At which pressure does the mean nearest-neighbour distance of TiWCN (R3m) reach 2.099 Å, within 0.001 Å? Calculations with WC in SIESTA 5.4.2 answer this. Only a discrete set of settings can be examined here, namely 0, 3, 6 and 12 GPa.

At 0 GPa, the starting point, the result is 2.124 Å. The value so far is too high. Since pressure usually brings the atoms closer together, the next setting lies on the side that corrects this, and it is 3 GPa. It gives 2.117 Å. The last two runs, joined by a straight line, point to roughly 10.7 GPa. At 12 GPa, the nearest available setting, the result is 2.099 Å. The target of 2.099 Å is thus met within the tolerance, and the search ends.